Search over biaxial strain in the (10-10) plane for a target in-plane stress of TaVN2 (P-6m2)

The question here is at which biaxial strain in the (10-10) plane the in-plane stress of TaVN2 (P-6m2) comes within 2.000 GPa of -18.985 GPa. I answered it with PBE calculations in VASP. I can only run the calculation at the following settings: -2.4, -1.2, +1.2 and +2.4 %.

I started at +1.2 %, which gives 8.717 GPa. So far the value is too high. Since more stretching needs more tensile stress, I moved to -2.4 %, which gives -20.333 GPa. I accepted this value, since it lies within the tolerance, and made no further runs. From an interpolation between the runs, I estimate that exactly -18.985 GPa is reached near -2.23 %.